### Searching films that contain aluminium for a wanted electron affinity

Our aim was to find a candidate among 10 films that contain aluminium with an electron affinity within 0.06 eV of 3.84 eV. The calculations were done one crystal at a time in CP2K with LDA. For the crystal structures we relied on a previous relaxation done with PBE. Here are the band gaps of all the candidates, as found in earlier calculations.

| candidate | crystal structure | film | band gap (eV) |
|---|---|---|---|
| Al2GaAs2N(100) | Imm2 | 3.8 Å | 2.13 |
| GaAlAs2(100) | C2 | 8.1 Å | 1.10 |
| Al2AsP(11-20) | P3m1 | 4.0 Å | 2.05 |
| Al5AsP4(11-20) | R3m | 7.8 Å | 1.29 |
| AlN(11-20) | P6_3/mmc | 8.3 Å | 2.09 |
| GaAlP2(11-20) | P3m1 | 9.7 Å | 1.56 |
| Sc2AlN3(10-10) | P-3m1 | 8.1 Å | 0.72 |
| AlTlAsP(010) | Pm | 6.2 Å | 0.60 |
| Al2GaIn2Sb5(100) | Imm2 | 4.5 Å | 1.17 |
| ScAlO3(001) | C2/m | 6.4 Å | 3.74 |

Earlier results for films that contain aluminium show that those with a larger band gap mostly have a smaller electron affinity. We used this to guide which candidate to try.

First we calculated GaAlP2(11-20): 4.20 eV. The result is too high. AlN(11-20), with a band gap of 2.09 eV, is a candidate with a larger band gap, and it gives 2.89 eV. Following a straight line through the last two points, the target should be at a band gap of roughly 1.71 eV. Al2AsP(11-20) (2.05 eV) is the closest remaining candidate, and it gives 3.87 eV. So this is the crystal we were looking for.